One of 8 crystals that contain tellurium is wanted with a mean nearest-neighbour distance of 2.4893 Å, within 0.0200 Å. Candidates are calculated one at a time with rev-vdW-DF2, using Quantum ESPRESSO. The table below lists the mean atomic mass of each candidate, which is already known.

<table>
<tr><th>candidate</th><th>structure</th><th>mean atomic mass (u)</th></tr>
<tr><td>Mo2TeSeS2</td><td>P3m1</td><td>77</td></tr>
<tr><td>FePTe3</td><td>R-3</td><td>94</td></tr>
<tr><td>PbBi2Te4</td><td>R-3m</td><td>162</td></tr>
<tr><td>TiTe2</td><td>P6_3mc</td><td>101</td></tr>
<tr><td>TiReMo2Te8</td><td>P-6m2</td><td>121</td></tr>
<tr><td>Ge4Te2SeS</td><td>P2_1/m</td><td>82</td></tr>
<tr><td>SnPbTe2</td><td>Amm2</td><td>145</td></tr>
<tr><td>Bi2Sb2TeSe2S3</td><td>Pm</td><td>104</td></tr>
</table>

The choice is guided by a trend seen in earlier results for crystals that contain tellurium: those with a higher mean atomic mass mostly have a larger mean nearest-neighbour distance as well.

1. To start with, TiReMo2Te8 is calculated and gives 2.7346 Å.
2. Being too high, the result points towards a lower mean atomic mass, so FePTe3 is tried next. Its mean atomic mass is 94 u, and it yields 2.4867 Å.

With that, the target of 2.4893 Å is met within the tolerance, and the search has found its crystal after two runs.